For Li3N (P6/mmm), we looked for the biaxial strain in the (0001) plane at which the in-plane stress was -1.95 GPa, give or take 0.40 GPa. We ran PBEsol in VASP 6.6.1 at one setting after another. We could only run calculations at -2.4, -1.2, +1.2 and +2.4 %, so we limited the search to these settings.

The first run, at +2.4 %, gave 3.37 GPa.

At this point the value was too high. We knew that more stretching needs more tensile stress, so we chose -1.2 % as the next setting, on the side that this pointed to. It gave -2.05 GPa.

This was within the tolerance, so the search stopped here.

For reference, interpolation between the runs suggested that exactly -1.95 GPa lay at about -1.13 %.